# Ti (P6/mmm): pressure required for a given density

The question was at which pressure the density of Ti (P6/mmm) would be 5.04 g/cm³, with a tolerance of 0.01 g/cm³. It was answered by runs with rev-vdW-DF2 in CP2K. The available settings were limited to 0, 2, 4 and 8 GPa, and no runs were made at other values.

The search began at 0 GPa, where the calculation gave 4.74 g/cm³.

The result up to this point was too low. Because pressure raises the density, the setting was changed to 2 GPa. This gave 4.82 g/cm³.

From the last two runs, a linear estimate placed the target at roughly 7.5 GPa. The nearest setting available was 8 GPa, which gave 5.04 g/cm³.

This was within the tolerance, and the search ended.